The task is to find the pressure at which the band gap of BN (P-6m2) reaches 4.20 eV, within 0.01 eV, using LDA calculations in GPAW. Runs are possible at 0, 1.5, 3 and 6 GPa only, so the answer has to be one of these settings.

The search begins at 6 GPa, with a result of 4.00 eV. A value below the target came from the very first run, which used an extreme setting. Only the settings on the opposite side are left, and 1.5 GPa is tried next, giving 4.17 eV. The last step went the right way but not far enough, so the next run is at 0 GPa, further on. It gives 4.20 eV. The run at 0 GPa gives 4.20 eV, which meets the target of 4.20 eV, after three runs in all.